Crystals that contain silver screened for a target effective electron mass

Which of 11 crystals that contain silver has an effective electron mass of 1.22 mₑ, within 0.03 mₑ? To answer this, the effective electron mass was calculated for one candidate at a time with PBE in the unnamed plane-wave code.

From earlier calculations, the band gap is already known for every candidate. These values are collected below.

```
candidate      structure  band gap (eV)
AgNbO3             Fd-3m           0.91
Na12CuAgAu2O8       Amm2           1.45
AgHF2               R-3m           1.70
LuAgSeS           I4_1md           0.75
Cd2AgCCl            Imma           1.02
BaCuAgO2            C2/c           1.72
LiAgO              P-42m           0.82
Ag4GeCS6              Cm           0.63
SrZrAg2S4           Cmm2           1.11
Ag3IBr2            P-3m1           0.64
AlGaAg2Te4           I-4           0.57
```

Earlier results for crystals that contain silver show that those with a larger band gap mostly have a larger effective electron mass. This trend guided the choice of candidates.

1. To begin, AgNbO3 is taken, giving an effective electron mass of 0.43 mₑ.
2. Since the value falls short, a candidate with a larger band gap comes next. That is BaCuAgO2 (1.72 eV), which gives 1.22 mₑ.

Because this result lies within the tolerance, this crystal is the one sought, identified after two runs.